Which pressure gives Ge2C (P3m1) a lattice parameter c of 19.51 Å, to within 0.01 Å? This is determined by calculations with PBEsol in GPAW. Only the settings 0, 2, 4 and 6 GPa are available for runs.

A first calculation at 4 GPa yields 19.60 Å. Value too high. The correction follows from the fact that pressure usually shortens the lattice parameters, so 6 GPa is run next and gives 19.51 Å. This matches the target within tolerance. Two runs in total.